# Which strain along [001] under uniaxial stress brings AlGa3O6 (Cm) to the target transverse strain?

Using PBEsol in VASP 6.6.1, we look for the strain along [001] under uniaxial stress at which AlGa3O6 (Cm) has a transverse strain of -0.70 %, give or take 0.07 %. The settings we can compute are limited to -2, -1, +1 and +2 %.

The first run, at -2 %, gives 0.66 %. The value so far is too high. Since a crystal that is stretched in one direction usually shrinks across it, the next setting to try is -1 %, which gave 0.33 %. A straight line through the last two runs reaches the target at about +2.1 %. The nearest available setting is +2 %, which gives -0.68 %. That is inside the tolerance for a target of -0.70 %, so we stop after three runs.

To keep things easy to follow, all runs are collected below in the order they were done.

| strain (%) | transverse strain (%) |
|---|---|
| -2 | 0.66 |
| -1 | 0.33 |
| 2 | -0.68 |